Screening of crystals of three elements for volume per atom

Which of 14 crystals of three elements has a volume per atom of 24.59 Å³, within 0.80 Å³? The volume per atom is calculated for one candidate at a time with LDA in CP2K.

The mean atomic mass of each candidate is already known:

| candidate | structure | mean atomic mass (u) |
|---|---|---|
| ZnSeO4 | I4_1/a | 34.7 |
| KSbO3 | R-3 | 41.8 |
| GaIn4Sb5 | Imm2 | 113.8 |
| BC2N | Pmm2 | 12.2 |
| GeSnTe4 | P-3m1 | 117.0 |
| YB2C2 | P4/mbm | 26.9 |
| SiGeSn | C2/m | 73.1 |
| Al4SbP3 | P-43m | 40.3 |
| CaAgP | P-62m | 59.6 |
| InBiSe3 | C2/m | 112.1 |
| Ga4PN3 | P-43m | 44.0 |
| Al3AsP2 | Pmn2_1 | 36.3 |
| Al3InAs4 | Amm2 | 61.9 |
| SiGe5N8 | R-3m | 35.9 |

For crystals of three elements, earlier results indicate that the volume per atom mostly rises with the mean atomic mass: a higher mean atomic mass usually means a larger volume per atom. This informs the selection.

InBiSe3 is taken first and gives 25.76 Å³. Too high, so the search turns to a lower mean atomic mass, choosing SiGeSn (73.1 u), which gives 24.28 Å³. It is thus the crystal sought, found after two runs.